I look among 10 crystals that contain cobalt for one with a density of 11.283 g/cm³, to within 0.300 g/cm³. Each candidate is calculated in turn with SevenNet-0 in SevenNet 0.13.0. I already have the mean atomic mass for each of them:

| candidate | structure | mean atomic mass (u) |
|---|---|---|
| Co5Ru | P2/m | 65.96 |
| TaCo2Mo | Pmmm | 98.69 |
| Co6Ru | C2/m | 64.95 |
| MnCo2Ni | P3m1 | 57.87 |
| ZrHfCo4Si4 | Cmmm | 61.78 |
| Cs3CoF6 | Fm-3m | 57.17 |
| Co3Cu | R-3m | 60.09 |
| Fe5Co2Pd2Pt | Amm2 | 80.50 |
| ZnCo3F8 | P2/m | 32.85 |
| MnCo2Pb | Heusler | 95.00 |

For crystals that contain cobalt, earlier results suggest that the density is mostly higher where the mean atomic mass is higher. I pick candidates on that basis. Run 1 is Co3Cu, giving 8.959 g/cm³. Too low, so next a crystal with a higher mean atomic mass: Fe5Co2Pd2Pt, at 80.50 u. It gives 10.194 g/cm³. A straight line through the last two results puts the target at a mean atomic mass of about 98.50 u. Of the candidates left, TaCo2Mo is nearest (98.69 u), and it gives 12.107 g/cm³. The linear estimate from the last two results is a mean atomic mass of roughly 90.85 u. The closest remaining candidate is MnCo2Pb, at 95.00 u. Result: 11.075 g/cm³. It matches 11.283 g/cm³ within the tolerance, so this is the crystal I wanted.